The task is to find which of 13 crystals of space group P-6m2 has a density of states near the Fermi level of 0.39 states/eV per atom, within 0.03 states/eV per atom. The density of states near the Fermi level is computed with r2SCAN+D3(BJ) in VASP, one candidate at a time. The volumes per atom of the candidates, known from earlier calculations, are as follows:

| candidate | volume per atom (Å³) |
|---|---|
| NbSnS4 | 20.94 |
| TaTeS | 22.85 |
| ScNbTe2Se2 | 25.87 |
| TiNbS4 | 19.31 |
| SiSnN2 | 14.13 |
| AgGaS2 | 22.80 |
| ReWTe2S2 | 21.61 |
| Ga2CuSiO6 | 10.39 |
| TaMoSe2S2 | 19.93 |
| NbReTe2S2 | 22.15 |
| ReTeS | 21.17 |
| TaMoS4 | 18.67 |
| TaWSe2S2 | 19.94 |

Among crystals of space group P-6m2, a larger volume per atom has mostly gone with a higher density of states near the Fermi level in earlier results, and this guides which candidate to try next. We start with NbSnS4. It gives 0.60 states/eV per atom. That is above the target, so the next candidate should have a smaller volume per atom: TaMoS4, whose volume per atom is 18.67 Å³. It gives 0.39 states/eV per atom. This crystal falls within the tolerance of the target, so the search ends with it.